The density of Zn3CdO4 (Amm2) as a function of share of Zn replaced by Mg

At what share of Zn replaced by Mg does Zn3CdO4 (Amm2) attain a density of 4.76 g/cm³, to within 0.10 g/cm³? Calculations with MACE-MPA-0+D3(BJ) in MACE are used to answer this. Within this study, a crystal can be evaluated at 0, 33.3, 66.7 and 100 % only.

The initial setting is 66.7 %. This gives 4.42 g/cm³. As the result falls short of the target and its dependence on the setting is not yet known, a second point is taken at 0 %, which gives 5.60 g/cm³. According to a linear estimate based on the last two runs, the target should be met at about 47 %. At 33.3 %, the nearest setting that can be used, the result is 5.02 g/cm³. Although 4.76 g/cm³ lies between the results for 33.3 % and 66.7 %, which are adjacent among the available settings, neither result falls within the tolerance. Of the two, 33.3 % comes closest, with 5.02 g/cm³. Interpolating linearly gives an estimate of about 48 %.